Using PBEsol in the unnamed plane-wave code, we search for the share of Mg replaced by Ni at which the bulk modulus of MgTe (NiAs type) comes to 48.01 GPa, allowing a deviation of 3.00 GPa. We can run the calculation only at 0, 66.7, 83.3 and 100 %.

We start the search at 83.3 %, which gives 98.83 GPa. Too high a value and only one run leave the direction open. A second calculation at 66.7 % returns 82.06 GPa. The last step goes the right way but not far enough, so we move on to 0 %. It gives 49.92 GPa. With this value inside the tolerance, the search stops. It takes three runs in all.

All runs from the preceding discussion appear in the table below in the order of their execution.

| share replaced (%) | bulk modulus (GPa) |
|---|---|
| 83.3 | 98.83 |
| 66.7 | 82.06 |
| 0 | 49.92 |